The task is to find the biaxial strain in the (100) plane at which SnSiO4 (Cmmm) has a band gap of 1.66 eV, to within 0.02 eV. The calculations use PBE in VASP. The data set covers the settings -1.6, -0.8, 0, +0.8 and +1.6 % and no others.

At 0 %, the starting point, the result is 1.79 eV. Since the result is too high and a single run gives no direction, the next calculation is at +0.8 %. The result is 1.65 eV.

That result is close enough to the target of 1.66 eV, and no further runs are needed. Exactly 1.66 eV would lie at about +0.743 %, according to an interpolation between the runs.